This experiment searches 14 crystals that contain oxygen for a band gap of 5.127 eV, with a tolerance of 0.200 eV. The band gap of each candidate is obtained separately with PBE0 in Quantum ESPRESSO. The crystal structures had been relaxed beforehand with r2SCAN. For each candidate the mean atomic mass is known in advance. The table gives these values.

\begin{tabular}{lr}
\hline
candidate & mean atomic mass (u) \\
\hline
TiMnO3 (R3c) & 30.2 \\
V2Zn2O7 (C2/m) & 31.3 \\
HfSi2O6 (C2) & 36.7 \\
LiO (P6\_3/mmc) & 11.5 \\
ZrSi2O6 (C2) & 27.0 \\
CaO2 (I4/mmm) & 24.0 \\
YScO3 (R3c) & 36.4 \\
TiSi2O6 (C2) & 22.2 \\
BaTiO3 (cubic perovskite) & 46.6 \\
ZrTiO4 (C2/m) & 33.8 \\
NaLa2FeO6 (R-3) & 45.3 \\
LaScAl2O6 (P-3m1) & 33.4 \\
Ba2LaRuO6 (R-3) & 61.1 \\
Ba2LaRuO6 (P-1) & 61.1 \\
\hline
\end{tabular}

The choice is guided by earlier results for crystals that contain oxygen: in most of them, a higher mean atomic mass is accompanied by a smaller band gap.

The first candidate is Ba2LaRuO6 (R-3), and its band gap comes out at 3.024 eV. This is too low, so a crystal with a lower mean atomic mass is taken next: NaLa2FeO6, with 45.3 u. It gives 3.518 eV. Too low. Moving to a lower mean atomic mass, the search takes V2Zn2O7, whose mean atomic mass is 31.3 u, and obtains 4.233 eV. Estimate (straight line through the last two results): mean atomic mass about 13.8 u. Nearest remaining: LiO (11.5 u). Result: 5.120 eV. The result matches the target of 5.127 eV, so this crystal is the one looked for, found after four runs.